Target: a lattice parameter a of 3.303 Å for WPI (P-6m2), within 0.005 Å. Variable: pressure. Method: PBE+D3(BJ) in VASP. The available settings are limited to 0, 2, 4 and 8 GPa.

Run 1 at 0 GPa yields 3.332 Å. The value is too high. Since pressure usually shortens the lattice parameters, the next setting is 2 GPa, which gives 3.305 Å. The target was 3.303 Å. This result is within tolerance, and the search stops here.